For AlB4N5 (Cm), the pressure is to be found at which the band gap equals 1.78 eV to within 0.03 eV. The question is answered by calculations with LDA, using GPAW. The structures used here were obtained beforehand by relaxation with rev-vdW-DF2. No settings other than 0, 4, 8 and 12 GPa were considered in the calculations.

The first run, at 4 GPa, gives 1.71 eV. The value is too low. Since one run does not show which way to go, a second run is made at 8 GPa. It gives 1.66 eV. By a linear estimate from the last two runs, the target lies at about -1.6 GPa. The run is made at the nearest available setting, 0 GPa, and gives 1.84 eV. Between the neighbouring settings 0 GPa and 4 GPa the result passes through the target 1.78 eV, but neither setting gives a value within the tolerance. A straight line through the two results meets the target at about 1.8 GPa. The closer setting is 0 GPa, with 1.84 eV.